On the biaxial strain in the (0001) plane required for a prescribed density of states near the Fermi level of VCrBi2 (P-3m1)

This study seeks the biaxial strain in the (0001) plane that brings the density of states near the Fermi level of VCrBi2 (P-3m1) to 0.961 states/eV per atom, within 0.007 states/eV per atom, by means of PBEsol calculations with GPAW. In the present work, only the settings -0.8, 0, +0.8 and +1.6 % were accessible to calculation.

At -0.8 %, the first result is 0.882 states/eV per atom.

A result that is too low at the outermost setting leaves only one direction open. The subsequent run therefore used 0 %, for which the value was 0.918 states/eV per atom.

A straight line through the last two runs reaches the target at approximately +0.96 %. The nearest available setting, +0.8 %, gives 0.962 states/eV per atom.

The value thus meets the target of 0.961 states/eV per atom within the stated tolerance, and the search ends here after three runs.